**Which of the films that contain oxygen has the wanted electron affinity?**

Task: among 14 films that contain oxygen, find one with an electron affinity of 5.2 eV, within 0.2 eV. Each candidate is calculated separately with r2SCAN in VASP.

Earlier calculations give the band gap of each candidate, listed in the table below.

| candidate | crystal structure | film | band gap (eV) |
|---|---|---|---|
| LaSO(110) | Cmce | 8.1 Å | 2.3 |
| MgSiO3(0001) | R-3 | 9.1 Å | 4.6 |
| Ga2O3(001) | C2/m | 5.6 Å | 2.0 |
| CaMoO4(001) | I4_1/a | 5.7 Å | 4.0 |
| SiO2(001) | rutile | 4.0 Å | 2.8 |
| Li2MgZrO4(100) | I-4m2 | 10.5 Å | 3.6 |
| TiO2(001) | Pnma | 18.0 Å | 3.0 |
| AgReO4(001) | I4_1/a | 8.5 Å | 2.2 |
| LaOF(0001) | R-3m | 6.7 Å | 4.7 |
| LaClO(100) | P4/nmm | 12.4 Å | 4.6 |
| MgV2O6(010) | C2/m | 3.5 Å | 2.9 |
| HfSnO4(100) | Cmmm | 10.1 Å | 1.7 |
| TiGeO4(001) | P2_1/c | 7.4 Å | 2.3 |
| AlInO3(11-20) | R3c | 7.7 Å | 2.3 |

The choice is guided by earlier results for films that contain oxygen, where a smaller electron affinity is mostly found together with a larger band gap. Starting with TiO2(001), the result is 3.9 eV. Too low. A smaller band gap is needed, so LaSO(110) (2.3 eV) is next, giving 1.6 eV. For LaSO(110), the value moved the wrong way. The band gap alone does not decide the outcome, so we keep going. Since the result is too low, we pick a crystal with a smaller band gap, namely Ga2O3(001) (2.0 eV), and get 5.1 eV. That is within the tolerance, so this crystal is the answer, found after three runs.